The task is to find which of 16 crystals that contain vanadium comes to a density of 5.9 g/cm³, allowing 0.3 g/cm³. The candidates are calculated with r2SCAN in the unnamed code, one at a time. For every candidate, the mean atomic mass is already available, as shown below.

| candidate | structure | mean atomic mass (u) |
|---|---|---|
| V7Fe | I4/mmm | 52 |
| Ta5V2SiC6 | R3m | 79 |
| V5In | Cmmm | 62 |
| Ti4V2CN | P-3m1 | 40 |
| TaVN2 | Imm2 | 65 |
| Ti2VPt | Heusler | 85 |
| TaNb3V2C6 | C2/m | 53 |
| VCo6Ge6 | P6/mmm | 65 |
| VRuN2 | P-6m2 | 45 |
| Nb7V | I4/mmm | 88 |
| HfTi2VN4 | Pmm2 | 48 |
| YV2AlO8 | I-4 | 29 |
| NbVSiC | R3m | 46 |
| VSi2 | Cmcm | 36 |
| ZrNbV4 | Cm | 65 |
| TiVC2 | P-6m2 | 31 |

Previous results for crystals that contain vanadium indicate that the density is mostly higher where the mean atomic mass is higher. This relation guided the search.

The first candidate is V5In, and its density comes out as 7.1 g/cm³. The result lies above the target, so TaNb3V2C6 is tried next, as its mean atomic mass is lower (53 u). It gives 8.3 g/cm³. The result for TaNb3V2C6 moved away from the target, against the rule of thumb, so the mean atomic mass is not all that counts. The search goes on from here. Since the result is above the target, a crystal with a lower mean atomic mass is chosen next. This is TiVC2, whose mean atomic mass is 31 u, and it gives 4.6 g/cm³. The last two results give a straight line. The target lies at a mean atomic mass of about 39 u. Of the candidates left, Ti4V2CN is closest (40 u). It gives 5.1 g/cm³. A linear estimate points to a mean atomic mass of about 54 u. Among the remaining crystals, V7Fe is closest (52 u). For it, 6.7 g/cm³ is found. A straight line through the two latest results points to a mean atomic mass near 46 u. The remaining candidate closest to this is NbVSiC (46 u). The calculation yields 5.9 g/cm³. This matches the target of 5.9 g/cm³ within the tolerance, so the search among the crystals ends here.